## The band gap across crystals that contain thallium and the search for a desired value

To identify, among 12 crystals that contain thallium, a crystal with a band gap of 5.12 eV to within 0.20 eV, PBEsol calculations in ABINIT 10.8.3 are carried out for one candidate after another. Previous calculations provide the formation energy for all of the candidates. These values are given below.

| candidate | formation energy (eV/atom) |
|---|---|
| NaTlGeF6 (F-43m) | -2.449 |
| TlCdSbS (R3m) | -0.109 |
| TlSnF3 (cubic perovskite) | -1.944 |
| Tl4Br3Cl (Pm-3m) | -0.903 |
| AlTlF4 (I4/mcm) | -2.968 |
| Rb2ScTlCl6 (Fm-3m) | -1.894 |
| Cs2ScTlCl6 (Fm-3m) | -1.956 |
| Tl3SbS3 (R3m) | -0.322 |
| Tl2MoO6 (P-31m) | -1.126 |
| NbTlPb2O6 (Amm2) | -1.557 |
| Tl2Bi2Te3Se (Cm) | -0.308 |
| AlTlF4 (C2/c) | -2.971 |

Earlier results for crystals that contain thallium show that those with a higher formation energy mostly have a smaller band gap, and this guides the choice of candidate.

First in line is Tl3SbS3, with a calculated band gap of 1.12 eV. Being too low, the result points towards a lower formation energy. The choice falls on NaTlGeF6 (-2.449 eV/atom), which gives 5.18 eV. The target of 5.12 eV is matched to within the tolerance, and the search among the crystals stops here.